For 10 crystals with the cubic Laves structure, the task is to find one whose Debye temperature equals 244 K within 7 K, by calculating the Debye temperature of single candidates in UPET with PET-OMAD-S.

For each candidate, the mean nearest-neighbour distance has been obtained in earlier calculations. These values are listed here.

```json
[
  {"candidate": "SrRh2", "mean nearest-neighbour distance (Å)": 2.8466},
  {"candidate": "ScNi2", "mean nearest-neighbour distance (Å)": 2.5469},
  {"candidate": "NaBi2", "mean nearest-neighbour distance (Å)": 3.4639},
  {"candidate": "SrIr2", "mean nearest-neighbour distance (Å)": 2.8557},
  {"candidate": "RbBi2", "mean nearest-neighbour distance (Å)": 3.5578},
  {"candidate": "KBi2", "mean nearest-neighbour distance (Å)": 3.5297},
  {"candidate": "NaAg2", "mean nearest-neighbour distance (Å)": 2.9352},
  {"candidate": "LuNi2", "mean nearest-neighbour distance (Å)": 2.6105},
  {"candidate": "CsBi2", "mean nearest-neighbour distance (Å)": 3.5957},
  {"candidate": "BaPt2", "mean nearest-neighbour distance (Å)": 2.9572}
]
```

For crystals with the cubic Laves structure, earlier results indicate that the Debye temperature is mostly lower where the mean nearest-neighbour distance is larger. The candidates are chosen on this basis.

A first calculation for RbBi2 gave a Debye temperature of 128 K. Being below the target, the result points to a smaller mean nearest-neighbour distance. For BaPt2 (mean nearest-neighbour distance 2.9572 Å), the calculation gave 215 K. Joining the last two results by a straight line, the target corresponds to a mean nearest-neighbour distance of approximately 2.7570 Å. The calculation for SrRh2, the nearest remaining candidate at 2.8466 Å, gave 282 K. A straight line through the last two results put the target at a mean nearest-neighbour distance of about 2.9093 Å. Of the remaining candidates, NaAg2 came nearest (2.9352 Å) and gave 232 K. A linear estimate from the last two points places the target near a mean nearest-neighbour distance of 2.9139 Å. The closest remaining candidate is SrIr2, at 2.8557 Å, which yielded 248 K. The result lies within the tolerance, and the crystal is taken as the one that was looked for.